Target: a lattice parameter a of 4.5769 Å for HgTe (P3_221), within 0.0080 Å. Setting: pressure. Method: r2SCAN in VASP 6.6.1. Calculations are available only at 0, 0.5, 1 and 2 GPa.

The first run, at 2 GPa, gives 4.5138 Å. The value so far is too low. Since pressure usually shortens the lattice parameters, the next run uses 1 GPa. It gives 4.5733 Å. This value is close enough to 4.5769 Å. The search is complete after two runs.